**Search of crystals that contain lithium for a wanted exciton binding energy**

To find a crystal among 12 crystals that contain lithium with an exciton binding energy of 2.31 eV (within 0.07 eV), I calculated candidates one at a time using HSE06+BSE in VASP. For the structures themselves, a prior relaxation with HSE06 was used. The table below lists the energy of the first bright exciton of each candidate, as known from earlier calculations.

| candidate | first bright exciton (eV) |
|---|---|
| LiTaNbAgO6 (R3) | 3.4 |
| Li6PBrO5 (F-43m) | 6.2 |
| Li6PClO5 (F-43m) | 6.3 |
| Li6I3N (P-3m1) | 2.8 |
| KLi7O4 (P-43m) | 4.7 |
| Li6NCl3 (P-3m1) | 2.9 |
| LiNb2AgO6 (R3) | 3.4 |
| Li6PIO5 (F-43m) | 6.2 |
| LiAgB2O4 (I-4) | 4.2 |
| LiBF4 (Cmcm) | 8.8 |
| LiTa2AgO6 (R3) | 3.6 |
| Li2MoO4 (spinel) | 3.5 |

To pick the next candidate, it helps that earlier results for crystals that contain lithium show the exciton binding energy mostly rising with the energy of the first bright exciton: a higher energy of the first bright exciton tends to mean a larger exciton binding energy.

The first candidate is LiTa2AgO6, and its exciton binding energy comes out as 0.39 eV. Too low. Moving to a higher energy of the first bright exciton, the next candidate is LiBF4 at 8.8 eV, giving 2.36 eV. This crystal matches 2.31 eV within tolerance, which ends the search.